The task is to find the pressure at which W3MoS8 (Imm2) has an effective hole mass of 0.598 mₑ, give or take 0.009 mₑ. We use rev-vdW-DF2 in VASP and try one setting after another. Only 0, 2, 4 and 8 GPa are available as settings for the runs, and any answer must be chosen from among them.

At 2 GPa, the starting point of the search, the result is 0.646 mₑ. So far the result is too high. With only one point we do not know which way the setting should move, so a second run at 8 GPa follows, giving 0.529 mₑ. The last two runs define a straight line that crosses the target at around 4.5 GPa. At 4 GPa, the closest setting to that, the result is 0.598 mₑ. The result lies within the tolerance, which means the search is finished. Reaching 0.598 mₑ took three runs.